Using the unnamed code at the LDA level, we search for the biaxial strain in the (0001) plane at which Al2GaP3 (P3m1) attains a minimum direct gap of 2.141 eV, to within 0.010 eV. No settings other than -2.4, -1.6, -0.8 and 0 % were included in the calculations.

At 0 %, the first run returns 2.035 eV. Because the first run, performed at the limiting setting, fell short of the target, the search is confined to one side, and -0.8 % is evaluated next, yielding 2.139 eV. This value meets the target within the tolerance, and no further calculations are required.